Al2SbAs (R3m): choosing the share of As replaced by P to reach a target mean nearest-neighbour distance

We want to find the share of As replaced by P at which Al2SbAs (R3m) has a mean nearest-neighbour distance of 2.4489 Å, give or take 0.0030 Å. The runs use PBEsol in GPAW 26.7.0. For this question the available settings are 0, 33.3, 66.7 and 100 %. Intermediate values cannot be run.

The first run, at 0 %, gives 2.5170 Å. Because the first run already sat at the end of the range and came out too high, every remaining setting lies on one side of it. We therefore continued with 33.3 % and obtained 2.4792 Å. The last two points, joined by a straight line, suggest about 60 %. We take the nearest available setting, 66.7 %, which gives 2.4633 Å. A linear estimate from the last two runs puts the target near 97 %. We run at 100 %, the closest setting available, and get 2.4491 Å. This is within the tolerance, so the search ends here.